This example asks at which biaxial strain in the (10-10) plane the density of TiNb3CN3 (R3m) equals 7.40 g/cm³, to within 0.02 g/cm³. We answer it by calculations in UPET with PET-MAD-S 1.6. Calculations are available only at the following settings: -4.5, -3, -1.5 and 0 %.

Our starting point is -1.5 %, which gives 7.51 g/cm³.

The value so far is too high. Since stretching a crystal usually lowers its density, the next setting should lie on the side this indicates, so we try 0 %. It gives 7.40 g/cm³.

The result lies within the tolerance, so no further runs are needed.